At which biaxial strain in the (001) plane does the mean nearest-neighbour distance of Al2S3 (Cc) reach 2.2070 Å, within 0.0009 Å? PBEsol calculations in VASP 6.6.1 answer this. The entries for this crystal cover -4.5, -3, -1.5 and 0 % and no other settings.

The search begins at −1.5 % with a result of 2.2215 Å. The current result is too high, and stretching a crystal usually moves its atoms apart. The search therefore moves to −3 %. This gives 2.2149 Å. A linear estimate through the last two points gives about −4.8 %, so the next run is at −4.5 %. It yields 2.2075 Å. The result lies within the tolerance, and the search stops here.